### Finding a target volume per atom among crystals of space group P4/mmm that contain oxygen

Among 13 crystals of space group P4/mmm that contain oxygen, we look for one that reaches a volume per atom of 13.9 Å³, within 0.2 Å³, calculating each candidate with r2SCAN in the unnamed plane-wave code.

We start from the mean atomic mass of each candidate, which the table gives:

| candidate | mean atomic mass (u) |
|---|---|
| KScSn2O6 | 42 |
| BaSn2PbO6 | 68 |
| Ti3GeO8 | 29 |
| Sr2HfRuO6 | 55 |
| ZrHfCO | 74 |
| Ba2NbAlO6 | 49 |
| Sc2SnPbO6 | 51 |
| Ca2Ti2O5 | 28 |
| NaLaZr2O6 | 44 |
| LuYTi2O6 | 46 |
| MgZn3O4 | 36 |
| KTi2FeO6 | 29 |
| Ba4Zr3SnO12 | 57 |

Earlier results for crystals of space group P4/mmm that contain oxygen show that those with a higher mean atomic mass mostly have a larger volume per atom, and this guides the choice of the next candidate.

A first calculation for Ca2Ti2O5 yields 12.1 Å³. A higher mean atomic mass should raise the value, so we try NaLaZr2O6 (44 u) and find 13.9 Å³. This value meets the target of 13.9 Å³, so the search has found its crystal.